Finding the pressure that gives GeO2 (rutile) the wanted mean nearest-neighbour distance

We seek the pressure at which GeO2 (rutile) attains a mean nearest-neighbour distance of 1.854 Å to within 0.002 Å, determining it through rigid-ion Morse calculations in LAMMPS. Calculations are available only at 0, 5, 10 and 15 GPa, so the answer has to be drawn from these settings.

The first run, at 0 GPa, gives 1.896 Å. The result so far was too high, and since pressure usually brings the atoms closer together, the next run used 5 GPa, which gave 1.880 Å. On a linear estimate the target lies at about 13.1 GPa, and at 15 GPa, the nearest setting available, one obtains 1.854 Å. This value is within the tolerance of the target, so no further runs were needed, and the search was complete after three runs.